We look for the biaxial strain in the (001) plane at which NiSi (Pnma) has a mean nearest-neighbour distance of 2.286 Å. A result within 0.001 Å of this counts as a match. All runs use MACE-MPA-0 in MACE. Before we look for an answer, keep in mind that calculations can only be run at a fixed set of settings, namely 0, +0.5, +1 and +1.5 %.

Our first calculation is at 0 %, and the result is 2.283 Å.

Let us use what we know from physics. The current value is too low, and stretching a crystal usually moves its atoms apart. That points us toward +0.5 %, and the calculation gives 2.286 Å.

That result lies within the tolerance, and we can stop here. The search took two runs.